We used the unnamed code with PBEsol to work out which biaxial strain in the (100) plane gave BaCaTi2O6 (I-42m) a density of 5.01 g/cm³, allowing 0.01 g/cm³ either way. Only the settings 0, +1.2, +2.4 and +3.6 % are admissible for the calculations.

We opened with a run at +1.2 %. It returned 5.09 g/cm³.

At this point the value was too high. We knew that stretching a crystal usually lowers its density, so we moved to +2.4 %, which gave 5.01 g/cm³.

So we had hit the target within the tolerance and stopped.